## Selecting from crystals that contain fluorine by their minimum direct gaps

The aim of this search is to find which of 10 crystals that contain fluorine has a minimum direct gap of 5.780 eV, within 0.200 eV. The minimum direct gap is calculated with G0W0@PBE in VASP 6.6.1 for one candidate at a time. Structural relaxation had been carried out with r2SCAN before the properties were calculated.

The table below lists the candidates together with their mean atomic mass, which is already known.

| candidate | mean atomic mass (u) |
|---|---|
| Tl2SiF6 (Fm-3m) | 61 |
| Rb2PdF6 (Fm-3m) | 43 |
| CaF2 (fluorite) | 26 |
| KZnF3 (cubic perovskite) | 32 |
| BiF3 (Fm-3m) | 66 |
| RbPF6 (R-3) | 29 |
| MgF2 (rutile) | 21 |
| CsMgF3 (cubic perovskite) | 43 |
| CsCaF3 (cubic perovskite) | 46 |
| YOF (half-Heusler) | 41 |

For crystals that contain fluorine, it is known from earlier results that the mean atomic mass and the minimum direct gap mostly move in opposite directions: those with a higher mean atomic mass tend to have a smaller minimum direct gap. This served as a guide in choosing. The first calculation is made for RbPF6 and gives 12.202 eV. Since the result lies above the target, the next candidate should have a higher mean atomic mass. This is BiF3, with 66 u, and its calculation gives 5.878 eV. This value meets the target within the tolerance, so this crystal is the one being looked for.